Among 8 sheets that contain selenium, we look for one whose interlayer binding energy equals 0.291 J/m² within 0.008 J/m². The unnamed code calculates the interlayer binding energy at the PBE+D3(BJ) level for one candidate at a time. The table below lists the layer spacing of each candidate from earlier calculations.

```json
[
  {"candidate": "GaSe", "form": "turned 180°, Se over a hollow", "layer spacing (Å)": 7.90},
  {"candidate": "BiSbSe3", "form": "turned 180°, Se over Se", "layer spacing (Å)": 10.49},
  {"candidate": "HfSe2", "form": "parallel, Se over a deeper Se", "layer spacing (Å)": 6.11},
  {"candidate": "GaInSe2", "form": "parallel, Se over In", "layer spacing (Å)": 8.15},
  {"candidate": "InSe", "form": "turned 180°, Se over In", "layer spacing (Å)": 8.39},
  {"candidate": "WSeS", "form": "turned 180°, S over a hollow", "layer spacing (Å)": 6.32},
  {"candidate": "ZnSnSe2", "form": "turned 180°, Se over Se", "layer spacing (Å)": 8.53},
  {"candidate": "GeSeS", "form": "parallel, Se over Se", "layer spacing (Å)": 5.84}
]
```

Within sheets that contain selenium, a larger layer spacing mostly means a lower interlayer binding energy, as earlier results show. This trend steers the selection.

The search begins with WSeS. Its interlayer binding energy comes out at 0.503 J/m². That is too high, so the next candidate has a larger layer spacing: BiSbSe3, at 10.49 Å. It gives 0.220 J/m². To raise the value, we pick a crystal with a smaller layer spacing, ZnSnSe2 at 8.53 Å. It gives 0.208 J/m². The result for ZnSnSe2 moves away from the target, against the rule of thumb, so layer spacing is not the only factor. The search continues. To raise the value, we pick a crystal with a smaller layer spacing, GaSe at 7.90 Å. It gives 0.298 J/m². This crystal meets the target of 0.291 J/m², so the search ends after four runs.